Tuning the strain normal to the plane of MoTeSe (R3m) by biaxial strain in the (0001) plane

At which biaxial strain in the (0001) plane does the strain normal to the plane of MoTeSe (R3m) reach 1.871 %, within 0.200 %? I answer this question with calculations using LDA in CP2K 2026.2. The available data are limited to the settings -2.4, -1.2, +1.2 and +2.4 %.

The first run, at +2.4 %, gives −1.896 %.

The search has so far produced a value that is too low. As a crystal that is stretched in a plane usually gets thinner across it, the setting to try next is −1.2 %. Its result is 0.963 %.

Drawing a straight line through the two most recent points, I expect the target at about −2.3 %. The nearest setting I can use is −2.4 %, giving 1.929 %.

The result falls within the tolerance, and three runs were enough to reach it.